The task is to find a crystal with a substitution energy of 2.29 eV, within 0.20 eV. There are 16 point defects in crystals that contain aluminium to choose from. We calculate them one by one with PBE in VASP. The table shows the distance to the site's neighbours for each candidate. These values come from earlier calculations.

| candidate | crystal structure | defect | mean distance to neighbours (Å) |
|---|---|---|---|
| AlP | zinc blende | Hg-doped, cell of 54 atoms | 2.54 |
| Al3B2P5 | Imm2 | C-doped, cell of 30 atoms | 1.80 |
| Al2Cu | CdI2 type | B-doped, cell of 27 atoms | 2.76 |
| ScAlO3 | R32 | In-doped, cell of 40 atoms | 2.18 |
| Al3GaIn2N6 | P3m1 | Cd-doped, cell of 48 atoms | 2.21 |
| AlGaCdS4 | P2 | Hg-doped, cell of 28 atoms | 2.59 |
| AlGa2In3N6 | Cm | C-doped, cell of 36 atoms | 2.05 |
| AlCuTe2 | I-42d | Cd-doped, cell of 32 atoms | 2.82 |
| Al6As3P2N | P31m | Sn-doped, cell of 36 atoms | 2.35 |
| TaAlB4 | Pmmm | Ga-doped, cell of 24 atoms | 2.48 |
| AlIn | R-3m | Zn-doped, cell of 32 atoms | 3.04 |
| AlN | wurtzite | P-doped, cell of 36 atoms | 2.21 |
| AlIn5Sb6 | Cm | Si-doped, cell of 24 atoms | 2.70 |
| AlGa3AsN3 | P3m1 | O-doped, cell of 32 atoms | 2.07 |
| NbAl10W | P312 | Ta-doped, cell of 48 atoms | 2.83 |
| MgAl2O4 | R3m | N-doped, cell of 28 atoms | 1.99 |

Earlier results hold a useful hint for point defects in crystals that contain aluminium. Those with a larger distance to the site's neighbours tend to have a lower substitution energy. So the distance to the site's neighbours guides the search. The first candidate is Ta-doped NbAl10W. Its substitution energy comes out as 0.29 eV. Too low. We need a smaller distance to the site's neighbours, so we take Ga-doped TaAlB4 (2.48 Å). It gives 1.85 eV. Linear estimate puts the distance to the site's neighbours at about 2.38 Å, so Sn-doped Al6As3P2N (2.35 Å) is next. It gives 2.27 eV. This is the crystal we want. It took three runs to find it.